Task: find the biaxial strain in the (10-10) plane at which the minimum direct gap of CdS (P6_3mc) reaches 2.29 eV, within 0.01 eV. Calculations use GLLB-SC in GPAW 26.7.0. The geometries were taken from a previous relaxation with PBEsol. Only 0, +0.5, +1 and +1.5 % are available as settings for the runs.

Starting at +1.5 %, the result is 2.24 eV. With +0.5 %, the next run gives 2.34 eV. This follows from the first run, which used the outermost setting and returned a value that was too low, so only one side of the range was left to search. The last two runs, joined by a straight line, point to roughly +1.00 %. Run at +1 %: 2.29 eV. That meets the target of 2.29 eV within the set tolerance, so no further runs are needed.

For reference, the following table gives every run made so far, in chronological order.

```
strain (%),minimum direct gap (eV)
1.5,2.24
0.5,2.34
1,2.29
```